For SiC (zinc blende), the aim is a mean nearest-neighbour distance of 1.8778 Å, within 0.0010 Å, and the strain along [110] under uniaxial stress needed for it is sought through calculations with r2SCAN in GPAW. Runs could be performed at -3, -1.5, 0, +1.5 and +3 % and at no other settings.

To begin with, a run at +3 % gives 1.8906 Å.

The value so far was too high. Since stretching a crystal usually moves its atoms apart, the next run moved to 0 %, which gave 1.8894 Å.

Continuing in the same direction to -3 % gives 1.8655 Å, since the last step did not go far enough.

Drawing a straight line through the last two results puts the target near -1.5 %, so the next run is at -1.5 %, the closest setting available. It gives 1.8771 Å.

Since this is within the tolerance of the target value, the search was complete after four runs.